**Thickness of a film with (100) faces required for a given density of states near the Fermi level of VWN2 (Imm2)**

The aim is to find the thickness of a film with (100) faces at which the density of states near the Fermi level of VWN2 (Imm2) reaches 0.443 states/eV per atom, within 0.020 states/eV per atom. This is determined with PBE calculations in SIESTA. Runs are available at 4.2, 5.7, 7.1 and 8.5 Å and at no intermediate or further settings.

The first calculation is done at 7.1 Å and gives 0.544 states/eV per atom. The result is too high. A second run at 4.2 Å is needed to see the direction of the change and gives 0.846 states/eV per atom. The value moved away from the target. The next run is therefore at 8.5 Å, on the opposite side, and gives 0.438 states/eV per atom. This is sufficiently close to the target of 0.443 states/eV per atom, so the search ends after three runs.